Here are 9 crystals that contain bismuth. We want one whose band gap comes to 4.4 eV, within 0.1 eV. Candidates are calculated one after another with PBE0 in VASP 6.6.1. The atomic positions and cells come from an earlier relaxation with PBE. Each candidate comes with a known mean atomic mass:

| candidate | structure | mean atomic mass (u) |
|---|---|---|
| AlBiSe3 | R3c | 95 |
| NaZrTiBiO6 | Cm | 47 |
| NaTi2BiO6 | C2/m | 42 |
| LaAl2BiO6 | I-42m | 50 |
| BiSbTe3 | Cc | 143 |
| TaV2BiO10 | Pm | 47 |
| NaBiCl2F2 | P4mm | 57 |
| Y4NbBi2SbO14 | C2/m | 55 |
| TaPb2BiS6 | C2/m | 100 |

Past calculations on crystals that contain bismuth point to a trend. A higher mean atomic mass mostly comes with a smaller band gap. This guides the choice of candidates. The first calculation is for TaPb2BiS6. It yields 1.7 eV. The result is too low. The next pick is NaTi2BiO6, with a lower mean atomic mass of 42 u. It returns 4.8 eV. Following a straight line through the last two points leads to a mean atomic mass of about 49 u. Among the remaining crystals, LaAl2BiO6 is closest, at 50 u. It yields 4.4 eV. That makes this crystal the answer. It took three runs to find it.